## Picking a crystal by its effective hole mass among crystals that contain silicon

So we have 10 crystals that contain silicon to pick from. Target effective hole mass: 1.26 mₑ, tolerance 0.10 mₑ. Calculations are revTPSS in VASP 6.6.1, one crystal at a time. One thing to know: the crystal structures came from an earlier relaxation with r2SCAN. Each candidate has a known minimum direct gap from earlier calculations. They are listed below.

```
candidate            minimum direct gap (eV)
MgCu2SiSe4 (Pmn2_1)                      1.1
SiC (R3m)                                2.8
ZrSiO4 (P321)                            5.0
SiGeO4 (I4_1md)                          3.4
YNbSiGeO8 (I-4m2)                        3.1
Mg2SiH2O5 (Imm2)                         5.0
ZrSiC2 (P3m1)                            0.3
HfSiC2 (P3m1)                            0.8
HfSi3O8 (C2/m)                           3.6
HfSiO4 (I4_1md)                          3.4
```

Here is a useful trend. Among crystals that contain silicon, when the minimum direct gap is larger, the effective hole mass is mostly larger too. Earlier results show this. We follow it.

For ZrSiO4, the effective hole mass is 1.51 mₑ. That's our starting point. The value is too high, so we move to a smaller minimum direct gap. We take SiGeO4 (3.4 eV) and get 1.23 mₑ. Good. This is the crystal we wanted.